This section finds the biaxial strain in the (001) plane that gives NiS (rock salt) an in-plane stress of 3.2 GPa, within 0.3 GPa. All runs used r2SCAN as implemented in VASP. Only -1, -0.5, +0.5 and +1 % are available as settings for the runs.

At −0.5 %, the result is −1.6 GPa. The current result is too low. Because more stretching needs more tensile stress, the search moved to +1 %, which gave 3.0 GPa. The search stops here, since the result matches 3.2 GPa within the tolerance.